I want to find the biaxial strain in the (001) plane at which CsHgF3 (cubic perovskite) has a minimum optical phonon frequency of 55 cm⁻¹, within 1 cm⁻¹. For this I use PBEsol in VASP. I can only run the calculation at -1.2, 0, +1.2 and +2.4 %, so I will restrict the search to these settings.

Starting at 0 %, I find 58 cm⁻¹. Too high, then. I do not yet know which way to move, so I try +2.4 %, which gives 49 cm⁻¹. Drawing a straight line through the last two results, I expect the target near +0.8 %. I take the closest available setting, +1.2 %, and get 55 cm⁻¹. This is near enough to 55 cm⁻¹, and the search is finished.

The next table gathers the runs described so far, listed in the order I ran them.

| strain (%) | min. optical phonon at Γ (cm⁻¹) |
|---|---|
| 0 | 58 |
| 2.4 | 49 |
| 1.2 | 55 |